SnSiO4 (Pmn2_1): biaxial strain in the (001) plane needed for a chosen density

The question is at which biaxial strain in the (001) plane the density of SnSiO4 (Pmn2_1) comes to 5.76 g/cm³, within 0.01 g/cm³. It is settled by PBE calculations run in VASP. Calculations are available at -2.4, -1.2, 0, +1.2 and +2.4 % and at no other settings.

Starting at 0 %: 5.70 g/cm³.

Current result too low, and stretching a crystal usually lowers its density, so the search moves to -1.2 %. Result: 5.76 g/cm³. This is within the tolerance, so the search ends.